Goal: among 13 films that contain selenium, find one whose electron affinity is 3.03 eV within 0.05 eV. Method: HSE06 calculations in VASP 6.6.1, one candidate after another. The crystal structures were relaxed beforehand with a different method, PBE. The table below lists the band gap for each candidate. These values come from earlier calculations.

```
candidate          crystal structure                   film  band gap (eV)
ZnSe2(110)                      Pa-3                  9.0 Å          1.815
Li2Ga2Se3S(11-20)                  –  8 Å, S at the surface          2.362
Sn3Te2Se(11-20)                P-3m1                  4.5 Å          1.472
Cd3SeS2(11-20)                  P3m1                  6.4 Å          2.592
Pb3SeS2(11-20)                 P-3m1                  4.3 Å          2.374
ZnCdSeS(11-20)                  P3m1                  8.2 Å          2.781
ZnSe(110)                zinc blende                  4.1 Å          3.420
Sn2SeS(11-20)                   R-3m                  4.2 Å          1.899
Sb2Te2Se(010)                     Pm                 14.7 Å          0.731
Mg2SeS(11-20)                   P3m1                  8.3 Å          3.952
Zn3TeSeS(11-20)                 P3m1                  8.2 Å          2.733
Hg3TeSeS(11-20)                 P3m1                  4.5 Å          1.943
Zn2SeS(11-20)                   P3m1                  3.9 Å          3.967
```

Earlier results for films that contain selenium show that those with a larger band gap mostly have a smaller electron affinity. This rule guides the choice of the next candidate. The first calculation is for Hg3TeSeS(11-20) and gives 3.92 eV. Too high. Following the rule of thumb, we pick ZnSe(110), with a larger band gap of 3.420 eV. The result is 3.05 eV. The result lies within the tolerance around the target, which makes this crystal the answer to the search.